# Finding the pressure at which Rb2CdPbCl6 (P4/mmm) reaches a target volume per atom

This search varies the pressure for Rb2CdPbCl6 (P4/mmm) until its volume per atom comes within 0.200 Å³ of 30.676 Å³. Each run uses PET-MAD-S 1.6 in UPET 0.3.1. Runs are possible only at 0, 1.5, 3 and 4.5 GPa.

The first try uses 0 GPa and yields 32.354 Å³. The value so far is too high. Since pressure lowers the volume per atom, the next run uses 1.5 GPa. It gives 30.782 Å³. The result is close enough to the target of 30.676 Å³. The search stops here.